## Search among films with (100) faces for a target ionisation energy

Among 12 films with (100) faces, one with an ionisation energy of 5.50 eV within 0.10 eV is sought. PBE+D3 calculations in SIESTA 5.4.2 treat one candidate at a time. Structures used here come from an earlier relaxation with PBEsol.

The following values of band gap come from earlier calculations on the candidates.

| candidate | crystal structure | film | band gap (eV) |
|---|---|---|---|
| SiGeSn(100) | Imm2 | 8.3 Å, H-capped | 0.83 |
| MgCd4Se4S(100) | Imm2 | 8.5 Å | 1.79 |
| AlGa2P3(100) | I-4m2 | 5.8 Å | 0.41 |
| MgHg4S5(100) | I-4m2 | 4.1 Å | 1.78 |
| Ga2O3(100) | C2/m | 6.0 Å | 2.23 |
| SnSiO4(100) | P-42_1m | 8.9 Å | 1.84 |
| Al2In3As5(100) | Imm2 | 8.4 Å | 1.25 |
| Sr2Ca2Bi2O(100) | Imm2 | 4.8 Å | 1.09 |
| Mg2SiSnN4(100) | I-4 | 11.8 Å | 0.20 |
| In5Sb2P3(100) | I-4m2 | 8.7 Å | 0.77 |
| Zn5Te4Se(100) | Imm2 | 4.2 Å | 2.86 |
| AlGaInSb3(100) | Imm2 | 8.9 Å | 0.72 |

Among films with (100) faces, a larger band gap has mostly gone with a higher ionisation energy in earlier results. The choice of the next candidate relies on this, within films with (100) faces only.

Starting with MgCd4Se4S(100), the calculated ionisation energy is 5.72 eV.

The next candidate, MgHg4S5(100), has a smaller band gap of 1.78 eV and gives 5.44 eV.

The value lies within the tolerance, so this crystal is the answer to the search.